# Finding the biaxial strain in the (001) plane that gives C (diamond) the wanted density

Here we search for the biaxial strain in the (001) plane that gives C (diamond) a density of 3.670 g/cm³, within 0.010 g/cm³. Each run is a calculation with PBE+D3(BJ) in Quantum ESPRESSO 7.5. The available settings are -2, -1, 0, +1 and +2 %, and runs can only be done at these values.

For a start, we try 0 %, which gives 3.544 g/cm³.
So far the value is too low. Here some physics helps: stretching a crystal usually lowers its density. Following that, we try −1 % and get 3.607 g/cm³.
A straight line through the last two runs reaches the target at about −2.0 %. The nearest setting available is −2 %, and it gives 3.672 g/cm³.
This falls within the tolerance, so the search is finished.